We search 9 crystals that contain germanium for one with an effective electron mass of 0.82 mₑ, give or take 0.02 mₑ, running AM05 in SIESTA for one candidate at a time. Before these calculations, another method, PBE, relaxes the crystal structures. For each candidate, the band gap is already known from earlier calculations. The table collects these values.

```
candidate    structure  band gap (eV)
Mg2ZnGeO4         P4mm          0.732
Ge2Sn2Te3Se         Cm          0.468
ZrHfGe2O8         C2/m          1.176
ZrHfGe2O8          I-4          3.679
SiGe3O8           Cmmm          1.625
Zn3GeO4           P3m1          0.641
NbInGe2O6         Amm2          2.192
Si9Ge              R3m          0.508
HfGe2SnO8          I-4          1.935
```

For crystals that contain germanium, earlier results link a larger band gap to a larger effective electron mass in most cases. That guides which candidate comes next.

The calculation for Zn3GeO4, our first pick, gives 0.25 mₑ. That is too low, so we move to a crystal with a larger band gap: NbInGe2O6, at 2.192 eV. It gives 0.81 mₑ. This is the crystal we want, and the search ends.